Using the unnamed code with r2SCAN, several runs were made to find the biaxial strain in the (001) plane at which LiCl (rock salt) has a birefringence of -0.0027, allowing a difference of 0.0005. No settings other than -2, -1, 0, +1 and +2 % can be used in the calculations.

The value at 0 %, the first setting tried, is 0.0000. So far the value is too high, and one run cannot tell which way to go. The second run, at -1 %, gives 0.0027. A linear estimate from the last two runs gives about +1.0 %. The next run is therefore made at +1 %, the nearest available setting, and gives -0.0027. Since this lies within the tolerance, no further runs are needed.